For HfGa2Ag (P4/mmm), which biaxial strain in the (001) plane gives a volume per atom of 18.22 Å³, to within 0.04 Å³? Calculations with SevenNet-0, run in SevenNet 0.13.0, will tell us. Calculations can only be run at the following settings: -3, -1.5, 0, +1.5 and +3 %.

The first run, at 0 %, gives 17.76 Å³. The current value is too low, and stretching a crystal usually gives it more volume. This points towards +3 %, where the result is 18.19 Å³. That is within the tolerance, so the search finishes after two runs.